For MnPSe3 (R-3), we search for the pressure at which the lattice parameter a equals 6.215 Å within 0.010 Å. All runs use rev-vdW-DF2 in VASP. The set of possible settings consists of 0, 2, 4 and 8 GPa and nothing in between.

The search begins at 0 GPa, which gives 6.342 Å.

The current result is too high. We use the fact that pressure usually shortens the lattice parameters and choose 4 GPa as the next setting. This run gives 6.219 Å. This meets the target: at 4 GPa, the value is 6.219 Å, close enough to 6.215 Å after two runs.